Using r2SCAN+D3(BJ) in VASP, the lattice parameter a of AlB7N8 (Fmm2) is calculated at several values of the pressure until it comes to 5.162 Å, within 0.001 Å. The available settings are 0, 0.5, 1 and 2 GPa. Runs at other values are not possible.

A first calculation at 0 GPa gives 5.172 Å.
Current value: too high. Because pressure usually shortens the lattice parameters, the search moves toward 1 GPa. Result: 5.167 Å.
Drawing a straight line through the last two points puts the target near 2.00 GPa. We run at 2 GPa, the closest setting, and get 5.163 Å.
Since this lies within the tolerance, the setting is accepted and the search ends.